## Target lattice parameter a for PbTe (rock salt) and the share of Pb replaced by Sn that yields it

Target: a lattice parameter a of 6.3195 Å for PbTe (rock salt), within 0.0080 Å. The share of Pb replaced by Sn is varied. Runs use WC in SIESTA. Runs are available only at 0, 25, 50, 75 and 100 %.

The first run is at 75 %. It gives 6.3594 Å.

That is too high. One run does not show which way to go. A second run is made at 100 %. It gives 6.3184 Å.

The run at 100 % gives 6.3184 Å, which meets the target. Total: two runs.

Exactly 6.3195 Å would lie at about 99.3 %, interpolated between runs.